Which of 13 crystals of space group F-43m that contain oxygen has a band gap of 2.4 eV, within 0.1 eV? Candidates are calculated one by one with PBE in SIESTA 5.4.2.

The formation energy of every candidate is known from earlier calculations and listed below.

\begin{tabular}{lr}
\hline
candidate & formation energy (eV/atom) \\
\hline
RbSrLaWO6 & -2.6707 \\
TlIO4 & 0.0239 \\
CdFe5O8 & -1.2523 \\
MgSc4ZnO8 & -3.1848 \\
TlClO4 & -0.1158 \\
ZnAl4CdO8 & -2.5334 \\
TlO4F & 0.9678 \\
BaSrZrHfO6 & -3.4309 \\
MgZnO2 & -2.0348 \\
Fe5NiO8 & -1.2287 \\
MgZnIn4O8 & -1.7017 \\
SrLaTlWO6 & -2.4767 \\
HfZn4SnO8 & -1.8439 \\
\hline
\end{tabular}

For crystals of space group F-43m that contain oxygen, a higher formation energy has mostly come with a smaller band gap in earlier results, and the choice uses this.

To begin, MgSc4ZnO8 was calculated. It gives 3.6 eV. The last result is above the target, so the search moves to a higher formation energy. MgZnO2, with -2.0348 eV/atom, gives 1.8 eV. Joining the last two results by a straight line points to a formation energy of roughly -2.4181 eV/atom. SrLaTlWO6 lies nearest with -2.4767 eV/atom and yields 2.2 eV. The last two points suggest, on a straight line, a formation energy of about -2.6976 eV/atom. With -2.6707 eV/atom, RbSrLaWO6 is the closest remaining choice, giving 2.4 eV. With this result, the crystal sought is identified.